The question here is which biaxial strain in the (001) plane brings the density of CoNi2PtSi4 (Pm) to 8.10 g/cm³, with a tolerance of 0.01 g/cm³. The runs were done with PBEsol in GPAW. The set of possible settings is limited to -1.2, 0, +1.2 and +2.4 %.

At 0 %, the first result is 7.99 g/cm³. The current result is too low. We know that stretching a crystal usually lowers its density, so we move to -1.2 %, and the value there is 8.09 g/cm³. The result lies within the tolerance, and the search is done after two runs.